The question here is at which biaxial strain in the (001) plane the mean nearest-neighbour distance of Li2GaRh (F-43m) reaches 2.550 Å, within 0.001 Å, and calculations with N12 in VASP are used to answer it. Only the settings -2.4, -1.2, 0, +1.2 and +2.4 % are open to calculation, which means that the value in question has to be located within this fixed set.

A first calculation at 0 % yields 2.561 Å.
It is known that stretching a crystal usually moves its atoms apart. With the current value too high, this fixes the side on which the search must continue, and the run with -1.2 % returned 2.554 Å.
A linear estimate from the last two results places the target at about -1.9 %, so the next run is made at -2.4 %, the closest setting available, and gives 2.551 Å.
With this value inside the tolerance, the search comes to an end.